You vary the biaxial strain in the (0001) plane for CaGaSiH (P3m1) until its in-plane stress comes to 4.735 GPa within 0.600 GPa. The calculations run in GPAW 26.7.0 with PBEsol. You can run the calculation only at -3, -1.5, +1.5 and +3 %.

You start at +1.5 % and obtain 2.680 GPa.

So far the result is too low. We know that more stretching needs more tensile stress. This tells us which side to search, and the next run uses +3 %, which gives 5.019 GPa.

With this result the search is complete.